**Search across crystals of three elements for a given Young's modulus**

Target: a Young's modulus of 285.4 GPa, within 9.0 GPa, among 14 crystals of three elements. Candidates are calculated sequentially with PBE+D3(BJ) in VASP.

Each candidate's mean nearest-neighbour distance has already been calculated. The values are summarised in the table below.

| candidate | structure | mean nearest-neighbour distance (Å) |
|---|---|---|
| Mg2CdCl6 | P-31m | 2.5259 |
| Re2Se3S | P-3m1 | 2.4840 |
| Zr3SeS5 | P3m1 | 2.5706 |
| Zr2HfSe6 | P-31m | 2.6706 |
| B2PN | Cm | 1.6110 |
| Bi2Te2S | R-3m | 3.0104 |
| WMoS4 | P-6m2 | 2.4030 |
| CaZnCl4 | P2/m | 2.5213 |
| PtAsBr | P3m1 | 2.5564 |
| ZnSiN2 | R3m | 1.7795 |
| PtSeS | P2_1/m | 2.4335 |
| SbAsI6 | R3 | 2.8892 |
| MgCd2Cl6 | P-31m | 2.5487 |
| Sn3PbI8 | P-3m1 | 3.1928 |

The choice of candidate is guided by earlier results for crystals of three elements: in these, the mean nearest-neighbour distance and Young's modulus mostly move in opposite directions, so a larger mean nearest-neighbour distance points to a lower Young's modulus. The calculation for PtAsBr, the first candidate, yields a Young's modulus of 47.0 GPa. The result lies below the target. We therefore move to a smaller mean nearest-neighbour distance and try B2PN (1.6110 Å), which gives 279.7 GPa. That matches the target within the tolerance, and the search stops.